Unnamed-code calculations with PBE guide the search. The target is a mean nearest-neighbour distance of 2.239 Å for Zr2HfNb2N5 (R3m), within 0.001 Å. We vary the biaxial strain in the (0001) plane. Our data set gives results at -1.6, -0.8, 0, +0.8 and +1.6 % only.

We begin with 0 %. This gives 2.244 Å.

Physics points the way here: stretching a crystal usually moves its atoms apart. With the value too high, we pick -0.8 %. The result is 2.239 Å.

The search ends here. -0.8 % gives 2.239 Å, which meets the target of 2.239 Å.